The lattice parameter a of La4Pb3 (I-43d) was calculated with MACE 0.3.16 at the MACE-MPA-0 level for several values of the share of Pb replaced by Sn, until a value of 9.894 Å was reached within 0.005 Å. Runs can be performed only at the settings 0, 16.7, 66.7, 83.3 and 100 %, and no intermediate values are accessible.

The first calculation, performed at 66.7 %, yielded 9.827 Å. The first result is below the target, so a second point at 83.3 % was calculated to find the direction of change. A value of 9.809 Å was obtained. The target is reached at about 5 % according to a straight line through the last two results. At 0 %, the closest available setting, 9.895 Å was found. The deviation from the target of 9.894 Å is smaller than the tolerance, and the search was stopped at this point.